Crystals with the fluorite structure that contain hydrogen: screening by density of states near the Fermi level

For 8 crystals with the fluorite structure that contain hydrogen, the question is which one has a density of states near the Fermi level of 0.23 states/eV per atom within 0.01 states/eV per atom. Runs use PBEsol with SIESTA 5.4.2, one crystal at a time.

For each candidate, the volume per atom is known from earlier calculations:

\begin{tabular}{lr}
\hline
candidate & volume per atom (Å³) \\
\hline
TiH2 & 7.012 \\
LuH2 & 10.146 \\
TaH2 & 7.571 \\
LaH2 & 14.627 \\
ScH2 & 8.805 \\
VH2 & 6.061 \\
NbH2 & 7.724 \\
YH2 & 11.413 \\
\hline
\end{tabular}

Within crystals with the fluorite structure that contain hydrogen, earlier data link a larger volume per atom with a lower density of states near the Fermi level in most cases. This guides the choice, and the rule is not applied beyond crystals with the fluorite structure that contain hydrogen.

1. LuH2 comes first and gives 0.19 states/eV per atom.
2. Too low: the search moves to a smaller volume per atom, choosing NbH2 (7.724 Å³). The result is 0.32 states/eV per atom.
3. A straight line through the last two results puts the target at a volume per atom of about 9.401 Å³. ScH2 comes nearest among those left (8.805 Å³) and gives 0.23 states/eV per atom.

The search stops here, since this crystal meets the target. Total: three runs.